Biaxial strain in the (001) plane needed for a given minimum direct gap in SiGe5N8 (F-43m)

This entry records a search for the biaxial strain in the (001) plane at which SiGe5N8 (F-43m) attains a minimum direct gap of 1.973 eV to within 0.010 eV, using PBE+D3 in CP2K. The geometries are taken from an earlier relaxation carried out with PBEsol. For this question the available runs cover -3, -2, -1 and 0 % only.

A first calculation at −1 % returns 1.907 eV. Since the result is too low and one run cannot indicate the direction, −3 % is tried next, with the result 1.751 eV. A linear estimate from the last two results puts the target near −0.2 %, so the next run is at 0 %, the closest setting available, and gives 1.980 eV. With this the result falls inside the tolerance, so no further runs are needed.